The aim was a mean nearest-neighbour distance of 2.641 Å for MgCuSb (half-Heusler), within 0.002 Å, by adjusting the biaxial strain in the (001) plane. All runs were LDA calculations in SIESTA. The set-up only allows runs at -1.5, 0, +1.5 and +3 %, so I can't check any intermediate values.

At 0 %, the starting point, the result was 2.655 Å.

Because stretching a crystal usually moves its atoms apart, a value that is too high tells you which side of the range to search. I therefore went to -1.5 % and got 2.641 Å.

That falls within the tolerance, so no further runs were needed.